At which biaxial strain in the (0001) plane does the c-axis product of resistivity and mean free path of Ga3Pt2 (P-3m1) reach 22.84 ×10⁻¹⁶ Ω m², within 0.40 ×10⁻¹⁶ Ω m²? We answer this with PBEsol calculations in the unnamed plane-wave code. The setting can take the values -0.75, 0, +0.75 and +1.5 %, and runs at intermediate settings are not possible.

A first run at 0 % yields 24.70 ×10⁻¹⁶ Ω m².
This is too high, and one run does not show which way to go. A second run at -0.75 % gives 27.73 ×10⁻¹⁶ Ω m².
From the last two runs, a linear estimate gives +0.46 %. At +0.75 %, the closest available setting, the result is 22.89 ×10⁻¹⁶ Ω m².
With this, the target is met and the search is complete.